Pressure and the volume per atom of Ti4FeS8 (C2/m)

Calculations with PBEsol in SIESTA are used to identify the pressure that brings the volume per atom of Ti4FeS8 (C2/m) to 15.62 Å³, within 0.07 Å³. Only the settings 0, 2.5, 5 and 10 GPa are accessible to calculation.

The search begins at 0 GPa, where the result is 16.05 Å³. The result so far is too high. The relation that pressure lowers the volume per atom determines the side on which the search continues, and the calculation at 2.5 GPa yields 15.63 Å³. The target is thereby reached within the tolerance, and the search closes after two runs.